### Worked example: searching crystals of space group P-6 that contain nitrogen for a given formation energy

Using GPAW 26.7.0 and r2SCAN, the formation energy of 11 crystals of space group P-6 that contain nitrogen is calculated candidate by candidate until one reaches -1.512 eV/atom within 0.020 eV/atom. The mean nearest-neighbour distance of each candidate is known from earlier calculations and is listed in the table below.

| candidate | mean nearest-neighbour distance (Å) |
|---|---|
| Ge3Sn3N8 | 1.90 |
| HfWN2 | 2.09 |
| Nb5VN6 | 2.07 |
| NbMo2N3 | 2.03 |
| Ta5VN6 | 2.07 |
| Zr2NbN3 | 2.18 |
| Ta2Nb2RuMoN6 | 2.06 |
| NbV2N3 | 1.96 |
| HfMoCN | 2.10 |
| TiMoN2 | 2.01 |
| ZrWN2 | 2.10 |

Among crystals of space group P-6 that contain nitrogen, earlier results show that the formation energy is mostly lower where the mean nearest-neighbour distance is larger. This rule guides the search.

1. We begin with Ge3Sn3N8 and obtain 0.067 eV/atom.
2. To bring the value down, Zr2NbN3 is calculated (mean nearest-neighbour distance 2.18 Å, larger): -1.521 eV/atom.

Since this crystal meets the target, the search is complete after two runs.